### Search over strain along [100] under uniaxial stress for a chosen volume per atom of HfNbPb2O6 (P4/mmm)

Search over strain along [100] under uniaxial stress for HfNbPb2O6 (P4/mmm): the volume per atom should come to 13.17 Å³ within 0.01 Å³. Calculations: LDA, VASP 6.6.1. Calculations can be done at -3, -2, -1 and 0 % only.

At 0 % the calculation gives 13.24 Å³. Current value: too high. It is known that stretching a crystal usually gives it more volume. This points to -2 % as the next setting, and it gives 13.10 Å³. On a straight line through the last two runs, the target falls at about -1.0 %. The run at -1 %, closest to that, gives 13.17 Å³. This meets the target within the tolerance, and no further runs are needed.

Each run from the text above is listed below in the sequence in which it was done.

```
strain (%)  volume per atom (Å³)
0                          13.24
-2                         13.10
-1                         13.17
```